TaBe2 (cubic Laves), density. Want 9.89 g/cm³, within 0.04 g/cm³. Will scan pressure. PET-OMAD-S calculations in UPET 0.3.1. We can compute at 0, 3, 6, 9 and 12 GPa and at no other settings.

Started at 0 GPa. Result: 9.71 g/cm³. 3 GPa is next, because pressure raises the density and the value so far is too low. It gives 9.90 g/cm³.

That is within the tolerance. We stop here. For exactly 9.89 g/cm³, interpolation gives about 2.84 GPa.